### Screening films that contain oxygen for a target electron affinity

Which of 15 films that contain oxygen has an electron affinity of 2.657 eV, within 0.100 eV? Calculations in GPAW with PBEsol answer this, one candidate after another.

Earlier calculations give the band gap of each candidate. The table lists them.

```
candidate            crystal structure                    film  band gap (eV)
Pb2O3(010)                        Cmcm                  16.6 Å          1.121
Sc2O3(0001)                      P-3m1                  11.1 Å          3.853
WPbO4(001)                      I4_1/a                   6.0 Å          2.602
MgZn5O6(10-10)                    P31m                   9.7 Å          1.553
Si4AsN3O2(110)                       –  9 Å, As at the surface          0.875
ZrSiO4(100)                      I-4m2                   7.4 Å          3.197
BaMgC2O6(11-20)                   R-3m                   5.0 Å          4.050
ZnSb2O6(100)                  P4_2/mnm                   4.7 Å          1.667
CdSO4(100)                      Pmn2_1                   9.8 Å          2.941
SnSiO4(010)                       Cmmm                  16.1 Å          1.524
In2O3(010)                        Pbcn                   8.3 Å          0.401
Mg2ZnSnO4(110)                       –  8 Å, Sn at the surface          1.838
Mg5Zn3Sn2O10(11-20)                  –  8 Å, Sn at the surface          2.411
ScTaO4(001)                       P2_1                  15.4 Å          3.243
SiGeN2O(010)                        Cm                   7.5 Å          1.629
```

Among films that contain oxygen, a larger band gap mostly goes with a smaller electron affinity. Earlier results show this. We use it to choose the next candidate.

The first candidate is Si4AsN3O2(110). Its electron affinity comes out at 4.637 eV. The value lies above the target. So the next candidate should have a larger band gap. We take Mg5Zn3Sn2O10(11-20), whose band gap is 2.411 eV. The result is 2.704 eV. The value meets the target of 2.657 eV. The search ends with this crystal.